Finding the right strain along [0001] under uniaxial stress for a chosen mean nearest-neighbour distance in Si3N4 (P6_3/m)

The aim is to find the strain along [0001] under uniaxial stress that gives Si3N4 (P6_3/m) a mean nearest-neighbour distance of 1.7325 Å, within 0.0004 Å. This is worked out with a series of calculations using SG4 in VASP. The possible settings are -2, -1, 0, +1 and +2 %. Runs at other values are not an option.

At -2 %, the first calculation comes out at 1.7240 Å. Physics gives a clear hint here, since stretching a crystal usually moves its atoms apart. As the value so far is too low, the next step is 0 %, which yields 1.7326 Å.

This is close enough to the target of 1.7325 Å, and the search stops. Interpolated between the runs, the precise point for 1.7325 Å lies near -0.02 %.